Selecting one of the crystals that contain calcium by its exciton binding energy

Target: an exciton binding energy of 1.312 eV, within 0.030 eV, among 13 crystals that contain calcium. Method: HSE06+BSE in VASP, one candidate per run. The geometries come from a prior relaxation with r2SCAN, a method other than the one used for the properties.

The following values of refractive index at 589 nm with excitons come from earlier calculations on the candidates.

| candidate | refractive index at 589 nm, with excitons |
|---|---|
| Ca3MgO4 (Pmmm) | 1.919 |
| Ca3PbF8 (Pm-3m) | 1.683 |
| CaMgO2 (Pmmn) | 1.897 |
| CaMgC4 (Cmmm) | 2.047 |
| Ca4ClF7 (Pm) | 1.599 |
| CaMoO4 (I4_1/a) | 2.071 |
| CaTi2PbO6 (Pmm2) | 2.317 |
| CaCl2 (fluorite) | 1.942 |
| CaCl2 (Pbcn) | 1.835 |
| CaCl2 (Pnma) | 1.921 |
| CaCl2 (rutile) | 1.846 |
| Ca4Cl5F3 (Pm) | 1.815 |
| Ca3CdF8 (Pm-3m) | 1.567 |

Earlier results for crystals that contain calcium show that those with a higher refractive index at 589 nm with excitons mostly have a smaller exciton binding energy. This guides the choice of the next candidate.

We start with CaMgC4. Its exciton binding energy comes out as 0.570 eV. Because the last result falls short of the target, Ca4ClF7 is taken next for its lower refractive index at 589 nm with excitons of 1.599. Its result is 1.100 eV. The result lies below the target, which points to a lower refractive index at 589 nm with excitons. The next candidate is Ca3CdF8, with 1.567, and it gives 1.316 eV. This crystal is the one that was looked for, so the search ends here.